Which of 12 crystals that contain sulfur has a volume per atom of 12.82 Å³, within 0.50 Å³? We calculate the volume per atom with PET-OMat-S in UPET 0.3.1, one candidate at a time. We already have the mean atomic mass for each crystal, as follows.

| candidate | mean atomic mass (u) |
|---|---|
| Ti4BS2N (P-3m1) | 35 |
| FeSbS (P2_1/c) | 70 |
| LiTi4CuS8 (F-43m) | 37 |
| CaTi2S4 (spinel) | 38 |
| Pd4Se7S (R3) | 84 |
| Fe2NiBi3S8 (R3m) | 75 |
| Mn2TeS (R-3m) | 67 |
| Sn8Te7S (Pmmm) | 117 |
| RbYS2 (R-3m) | 60 |
| Pd3PtS4 (Fmmm) | 80 |
| AlGaCdTe2S2 (C2) | 75 |
| GeBi2S4 (I-4m2) | 88 |

For crystals that contain sulfur, earlier results suggest that the volume per atom is mostly larger where the mean atomic mass is higher. We use this as a guide.

The search begins with RbYS2, for which the volume per atom is 27.67 Å³.

This is too high, so we move to a crystal with a lower mean atomic mass: LiTi4CuS8, with 37 u. It gives 18.28 Å³.

Since the result is above the target, the next candidate should have a lower mean atomic mass. We choose Ti4BS2N (35 u), which gives 12.74 Å³.

The result is within the tolerance, so this is the crystal we were looking for.